Here we search for the pressure that gives CO2 (Cmce) a minimum direct gap of 8.942 eV, to within 0.030 eV. The calculations are done with TASK, using VASP. Before these calculations, the crystal structures had been relaxed with HSE06+D3. We cannot choose any setting we like here. The only ones we can run are 0, 2, 4 and 6 GPa.

As a starting point we choose 0 GPa, and the calculation gives 9.512 eV.

With 2 GPa, the next run gives 9.238 eV. We chose this setting because the first run, made at one end of the range, gave a value that was too high, which leaves only the settings on one side.

The last two runs define a straight line, and that line reaches the target near 4.2 GPa. The closest setting on offer is 4 GPa. It gives 9.074 eV.

If we draw a straight line through the last two results, it meets the target at roughly 5.6 GPa. We take the closest available setting, 6 GPa, and get 8.946 eV.

We have reached 8.942 eV within the tolerance, and the search ends here.

Here is a summary of each run in this example, in the same order as they were carried out.

| pressure (GPa) | minimum direct gap (eV) |
|---|---|
| 0 | 9.512 |
| 2 | 9.238 |
| 4 | 9.074 |
| 6 | 8.946 |